Which of 13 crystals of three elements has a density of 3.304 g/cm³, within 0.200 g/cm³? This was determined by calculating the density of one candidate at a time in VASP with PBE. Already known for each candidate is the mean atomic mass, as listed here:

| candidate | mean atomic mass (u) |
|---|---|
| BaSrAl4 (F-43m) | 55 |
| Cd3Se2S (P6_3mc) | 88 |
| CsNaP2 (Pmmm) | 54 |
| BaCd3Se4 (P-6m2) | 99 |
| Cs2BaP2 (P-3m1) | 93 |
| BaCd3Sn2 (P6/mmm) | 119 |
| In4BiSb3 (Amm2) | 129 |
| YCu2Sb3 (P6/mmm) | 97 |
| KRe3W (Pm-3m) | 156 |
| TlMo4F (P4/mmm) | 101 |
| SiGeO4 (P4_2/mnm) | 27 |
| Na2IF (R-3m) | 48 |
| Pd3PtSe4 (F-43m) | 104 |

Previous results on crystals of three elements were used as a guide. For these, a higher mean atomic mass has mostly been accompanied by a higher density.

1. Starting with Pd3PtSe4, a value of 4.327 g/cm³ is found.
2. Too high a value is obtained, so the search moves to a lower mean atomic mass. Cd3Se2S, at 88 u, gives 5.098 g/cm³.
3. With Cd3Se2S, the value moved away from the target, which the rule of thumb did not predict. Mean atomic mass therefore does not account for everything, and more candidates are tried. To bring the result down, BaSrAl4 was tried, having a lower mean atomic mass of 55 u. It gives 3.703 g/cm³.
4. Taking the last two results as a straight line, the target corresponds to a mean atomic mass of roughly 46 u. Na2IF (48 u) is the nearest remaining candidate, and 3.441 g/cm³ is obtained for it.

The search therefore stops here, since this is the crystal that was sought.